Which of 10 crystals that contain tellurium has a minimum direct gap of 0.997 eV, within 0.030 eV? The minimum direct gap is calculated for one candidate at a time. The calculations use rVV10 in the unnamed plane-wave code.

We start from known values. Earlier calculations give the mean nearest-neighbour distance of all candidates, listed here.

| candidate | structure | mean nearest-neighbour distance (Å) |
|---|---|---|
| GeSnTe2 | Pmn2_1 | 2.91 |
| GeSnTeSe | Pm | 2.78 |
| TeH3C4 | P2_1/c | 1.25 |
| Sn4Te2SeS | Pm | 2.81 |
| WTe2 | R3m | 2.77 |
| Mo4Te3Se4S | Pm | 2.58 |
| Ge4SnTe4S | R3m | 2.85 |
| In2Bi2Te3S3 | Pm | 2.81 |
| Mo5Te2Se8 | Cm | 2.59 |
| MoTeS | Cm | 2.54 |

Earlier results cover crystals that contain tellurium. In them, the minimum direct gap is mostly smaller where the mean nearest-neighbour distance is larger. This helps decide which candidate to try.

In2Bi2Te3S3 is calculated first. The result is 0.532 eV. The value is too low. The next crystal, MoTeS, has a smaller mean nearest-neighbour distance: 2.54 Å. It gives 1.125 eV. A straight line through the last two results puts the target at a mean nearest-neighbour distance of about 2.60 Å. Among the crystals left, Mo5Te2Se8 comes nearest, at 2.59 Å. It gives 1.219 eV. Against the rule of thumb, Mo5Te2Se8 moved the result away from the target. The mean nearest-neighbour distance is not the only factor. The search continues. To bring the value down, we choose a larger mean nearest-neighbour distance. GeSnTeSe has 2.78 Å and gives 0.432 eV. This lies below the target. A smaller mean nearest-neighbour distance should help. WTe2 is taken next, with a mean nearest-neighbour distance of 2.77 Å. The result is 0.996 eV. This is the crystal we were looking for.